Finding a target density among crystals of space group R3m

The task is to find, among 9 crystals of space group R3m, a crystal with a density of 5.884 g/cm³, give or take 0.200 g/cm³. Calculations with PET-OMat-S, carried out in UPET 0.3.1, are made for one candidate after another. Each candidate's mean atomic mass, known beforehand, appears in the table that follows.

| candidate | mean atomic mass (u) |
|---|---|
| Li2MgSiGe2 | 35.3 |
| Ti2AlC | 33.7 |
| Ti4VCN4 | 31.0 |
| VGaC2 | 36.2 |
| HfTiPb2O6 | 73.7 |
| CaZrPN | 44.1 |
| AlB3As2N2 | 29.7 |
| Al2Ga2InSb5 | 91.7 |
| Nb3Co7W3 | 95.6 |

Among crystals of space group R3m, a higher mean atomic mass has mostly gone together with a higher density in earlier results, and the search uses this to decide which candidate to try. We start with Nb3Co7W3, for which the calculation gives 11.977 g/cm³. Being above the target, the result points toward a lower mean atomic mass, so we calculate Li2MgSiGe2 (35.3 u) and find 3.055 g/cm³. Since the value lies below the target, we turn to a crystal with a higher mean atomic mass, namely HfTiPb2O6 with 73.7 u, and obtain 8.965 g/cm³. That result is too high, so a crystal with a lower mean atomic mass comes next: CaZrPN, whose mean atomic mass is 44.1 u. It gives 4.317 g/cm³. The results gathered so far, read alongside the rule that steered the search, point to a mean atomic mass somewhere between 44.1 u and 73.7 u for the crystal we are looking for. None of the remaining candidates lies in that range, so the search stops here. Of all the crystals computed, CaZrPN came nearest, at 4.317 g/cm³.